Target density of Si3Ge (Fmm2): scan over biaxial strain in the (100) plane

This search looked for the biaxial strain in the (100) plane at which Si3Ge (Fmm2) had a density of 2.949 g/cm³, within 0.009 g/cm³. All runs used PET-MAD-S 1.6 in UPET. Calculations were possible only at -2, -1, 0, +1 and +2 %, so the search was restricted to these settings.

Starting at 0 %, the calculation returned 2.970 g/cm³. The value at that point was too high. Since stretching a crystal usually lowers its density, the next run used +1 %, which gave 2.926 g/cm³. Both 0 % and +1 % were run, and their results bracketed 2.949 g/cm³ without either falling inside the tolerance. The nearer one was 0 %, which gave 2.970 g/cm³. Joining the two results by a straight line suggested that the target would be met at about +0.5 %.